To find the share of P replaced by As at which Cs2SiP2 (Ibam) has a lattice parameter b of 14.43 Å (within 0.02 Å), I ran PBEsol calculations in GPAW. Calculations can only be done at 0, 25, 50, 75 and 100 %.

Starting at 25 %, the result is 14.18 Å. Too low, and one result says nothing about the direction. The next run, at 0 %, gives 14.09 Å.

The straight line through the two most recent points crosses the target at about 94 %. Running at 100 %, the nearest option, gives 14.42 Å. With this result inside the tolerance, the search is complete after three runs.

For reference, this is the full list of runs, in the sequence they were carried out:

| share replaced (%) | b (Å) |
|---|---|
| 25 | 14.18 |
| 0 | 14.09 |
| 100 | 14.42 |